I ask which of 12 crystals that contain chlorine has an effective electron mass of 0.175 mₑ, within 0.010 mₑ, and calculate the effective electron mass for one candidate at a time with PBE in the unnamed plane-wave code. I list the minimum direct gap of each candidate as found in earlier calculations.

| candidate | structure | minimum direct gap (eV) |
|---|---|---|
| Sr2SiN2Cl2 | C2/m | 3.095 |
| K2In2IBr2Cl | P4mm | 2.461 |
| CsTlPtBr3Cl3 | R3m | 1.646 |
| Cu3TeS3Cl | R3m | 0.938 |
| Rb2Cd2I3Cl3 | P-4m2 | 0.894 |
| CsTlCl3 | Fm-3m | 1.563 |
| Cs2BrCl | R-3m | 4.434 |
| LiAgCl2 | Pmn2_1 | 2.387 |
| Tl2SnCl6 | Fm-3m | 2.453 |
| SiPb2N2Cl2 | C2/m | 2.576 |
| NaCuCl2 | P3m1 | 0.995 |
| Na2SnCl6 | Fm-3m | 2.322 |

Among crystals that contain chlorine, a larger minimum direct gap has mostly gone with a larger effective electron mass in earlier results. I let this guide which candidate to try.

1. SiPb2N2Cl2 comes first and gives 0.556 mₑ.
2. Too high. I therefore pick Rb2Cd2I3Cl3, whose minimum direct gap is smaller at 0.894 eV, and obtain 0.169 mₑ.

This is the crystal I was looking for.